Using VASP with r2SCAN+D3(BJ), 10 point defects in crystals that contain tin are screened one at a time for a change in volume per atom of 2.4 %, within 0.3 %.

Earlier calculations give the distance to the site's neighbours for every candidate, as listed below.

```json
[
  {"candidate": "TiSnSe4", "crystal structure": "P3m1", "defect": "Cl-doped, cell of 24 atoms", "mean distance to neighbours (Å)": 2.6152},
  {"candidate": "PtSn2S6", "crystal structure": "C2/m", "defect": "P-doped, cell of 27 atoms", "mean distance to neighbours (Å)": 2.4905},
  {"candidate": "SnS2", "crystal structure": "CdI2 type", "defect": "Ca-doped, cell of 27 atoms", "mean distance to neighbours (Å)": 2.7395},
  {"candidate": "SnO", "crystal structure": "P4/nmm", "defect": "P-doped, cell of 32 atoms", "mean distance to neighbours (Å)": 2.4849},
  {"candidate": "NbSnS4", "crystal structure": "P-3m1", "defect": "Al-doped, cell of 24 atoms", "mean distance to neighbours (Å)": 2.4151},
  {"candidate": "SiSn7", "crystal structure": "P-43m", "defect": "Sb-doped, cell of 32 atoms", "mean distance to neighbours (Å)": 2.9039},
  {"candidate": "Si3Sn2Pb3", "crystal structure": "P3m1", "defect": "16.7% P", "mean distance to neighbours (Å)": 2.6280},
  {"candidate": "Sn4TeS7", "crystal structure": "P3m1", "defect": "25% Al", "mean distance to neighbours (Å)": 2.4303},
  {"candidate": "GeSnSe4", "crystal structure": "P2/m", "defect": "As-doped, cell of 24 atoms", "mean distance to neighbours (Å)": 2.5815},
  {"candidate": "Sn4Se5S3", "crystal structure": "Pm", "defect": "Bi-doped, cell of 24 atoms", "mean distance to neighbours (Å)": 3.0005}
]
```

Among point defects in crystals that contain tin, a larger distance to the site's neighbours has mostly gone with a larger change in volume per atom in earlier results, and the search uses this as a guide. A first calculation for As-doped GeSnSe4 returns 4.4 %. That is too high, so a crystal with a smaller distance to the site's neighbours is next: P-doped SnO, with a distance to the site's neighbours of 2.4849 Å. It gives 2.4 %. This is the crystal the search was looking for, so it ends here.